### A search among crystals of three elements for a given cohesive energy

The search looks among 10 crystals of three elements for one with a cohesive energy of 5.39 eV/atom ± 0.09 eV/atom. Candidates are calculated one by one with PBEsol in VASP. The geometries come from a prior relaxation with HSE06.

Known values of mean atomic mass for all candidates:

| candidate | structure | mean atomic mass (u) |
|---|---|---|
| AgGaS2 | P3m1 | 60.43 |
| Ga2SbP | P-4m2 | 73.05 |
| AsNO | I2_12_12_1 | 34.98 |
| AlCuS2 | R-3m | 38.66 |
| PNO | I2_12_12_1 | 20.33 |
| AlCuO2 | R-3m | 30.63 |
| AgBS2 | I-42d | 45.70 |
| MgZnO2 | P3m1 | 30.42 |
| ZnGeP2 | P-4m2 | 49.99 |
| GeSiC2 | P-4m2 | 31.18 |

For crystals of three elements, earlier results indicate that the cohesive energy is mostly lower where the mean atomic mass is higher. The choice of candidates follows this trend.

The first candidate is ZnGeP2, with a cohesive energy of 3.56 eV/atom.

To bring the value up, PNO is chosen for its lower mean atomic mass of 20.33 u. It yields 5.42 eV/atom.

This value matches the target of 5.39 eV/atom within the tolerance, so the search ends with this crystal.